**Which thickness of a film with (111) faces brings Mg2Ge (antifluorite) to the wanted ionisation energy?**

We calculate the ionisation energy of Mg2Ge (antifluorite) with PBEsol in GPAW at several values of the thickness of a film with (111) faces, and stop when it reaches 3.33 eV within 0.01 eV. At present the workflow accepts just the settings 3.7, 7.3, 11 and 14.7 Å.

The first run, at 14.7 Å, gives 3.29 eV. Because the first run starts at the end of the available range and falls short of the target, the search continues only on the remaining side. Setting 7.3 Å follows and yields 3.41 eV.

We now know the target lies between 7.3 Å and 14.7 Å. A run at 11 Å, in between, gives 3.33 eV. This lies within the tolerance, and the search closes after three runs.